## Searching crystals that contain aluminium for a chosen elastic constant C12

The search is for one of 12 crystals that contain aluminium with an elastic constant C12 of 164.45 GPa, give or take 4.00 GPa. Each candidate is calculated in turn with MACE-MPA-0+D3(BJ) in MACE 0.3.16.

The table below collects the volume per atom of each candidate, taken from earlier calculations.

```
candidate    structure  volume per atom (Å³)
Al5SbAs2P2         R3m                 22.58
Al4GaSb4P          R3m                 26.86
YAl3O6              R3                  9.69
AlInO3             R32                 10.65
Al2GaIn3N6        P3m1                 13.16
AlGa2AsP2         P3m1                 21.03
Al3Ga2As3P2        R3m                 21.71
Al5AgSe8         F-43m                 21.39
Y2AlInN4           R3m                 12.50
Al2CdSnO6        P-3m1                 11.65
Y2Sc2AlN5         R-3m                 11.87
AlInO3            R-3c                 10.04
```

Among crystals that contain aluminium, a larger volume per atom has mostly gone together with a lower elastic constant C12 in earlier results. That helps decide which candidate to try.

1. The first candidate is Al4GaSb4P, with an elastic constant C12 of 45.57 GPa.
2. The result is below the target, so we turn to a crystal with a smaller volume per atom, namely Al2GaIn3N6 (13.16 Å³), which gives 99.56 GPa.
3. The value lies below the target. A crystal with a smaller volume per atom should help, so AlInO3 (R-3c) (10.04 Å³) is next, giving 246.01 GPa.
4. On a straight line through the last two results, the target falls at a volume per atom of about 11.78 Å³. So we try Y2Sc2AlN5, the closest one left at 11.87 Å³, and get 111.02 GPa.
5. That is too low, so the next pick has a smaller volume per atom: AlInO3 (R32), at 10.65 Å³. It gives 163.88 GPa.

So this is the crystal we set out to find, and it took five runs to get there.